Looking for a crystal with a chosen formation energy among crystals that contain titanium

I tried to identify which of 9 crystals that contain titanium has a formation energy matching -0.5677 eV/atom within 0.1000 eV/atom. For this I ran PBEsol calculations in VASP 6.6.1, one candidate at a time. I started from earlier calculations of the mean nearest-neighbour distance, which I collected for all candidates in this table:

```
candidate,structure,mean nearest-neighbour distance (Å)
TiVO4,I4_1md,1.8550
Zr2TiTa5Si4,Cmm2,2.6181
Ti2SnPbO6,P4/mmm,2.1144
TiSiS4,Cmmm,2.2943
TiFeSb2O6,Pmm2,1.9228
ZrTiN,P4/nmm,2.1180
TiAl6Ni,C2/m,2.6182
ZrHfTi2O8,Cmm2,1.9704
ZrHf2Ti3Al2Ni,Pm,2.6589
```

For crystals that contain titanium, earlier results suggest that the formation energy is mostly higher when the mean nearest-neighbour distance is larger. I used this rule to pick candidates.

For ZrHfTi2O8, the first candidate, I got a formation energy of -3.3332 eV/atom. Since the result was below the target, I moved to a larger mean nearest-neighbour distance and tried TiAl6Ni (2.6182 Å), which gave -0.2762 eV/atom. Using the last two results for a linear estimate, I expected the target at a mean nearest-neighbour distance of about 2.5564 Å. Among the remaining crystals, Zr2TiTa5Si4 with 2.6181 Å was the nearest, and its result was -0.6710 eV/atom. In the end, the search gave no crystal in the range I needed. My results and the search rule placed the wanted mean nearest-neighbour distance between 2.6181 Å and 2.6182 Å, and none of the candidates still open to me has a value there. The nearest result I obtained belongs to Zr2TiTa5Si4, with -0.6710 eV/atom.